# Reaching a target density in CuPtTe2 (P4/mmm) through the share of Te replaced by S

To find the share of Te replaced by S at which CuPtTe2 (P4/mmm) has a density of 9.48 g/cm³ (within 0.08 g/cm³), I ran SevenNet-l3i5 calculations in SevenNet. Only 0, 25, 50, 75 and 100 % are available as settings for the runs.

I started at 100 %, which gives 8.42 g/cm³. The first result, taken at the outermost setting, was under the target. The search can only move one way from there, so 50 % followed, giving 9.30 g/cm³. That moved toward the target without reaching it, so the next run is at 25 %. It gives 9.71 g/cm³. No available setting hits 9.48 g/cm³ within the tolerance. The target falls between 25 % and 50 %, and of these 50 % comes closest with 9.30 g/cm³. Linear interpolation between them puts the target at roughly 39 %.